For TaC (rock salt), we are looking for the share of Ta replaced by V that gives a lattice parameter a of 2.943 Å within 0.010 Å. Each run is a PBE calculation in VASP. For now, the set of settings we can run is limited to 0, 33.3, 66.7 and 100 %.

First up is the run at 66.7 %, which gives 3.031 Å.

Since the value is too high and one run can't show the direction, we checked 0 % as well, which gives 3.165 Å.

Wrong direction. Switching to the other side, at 100 %, we get 2.942 Å.

That result falls inside the tolerance, which completes the search.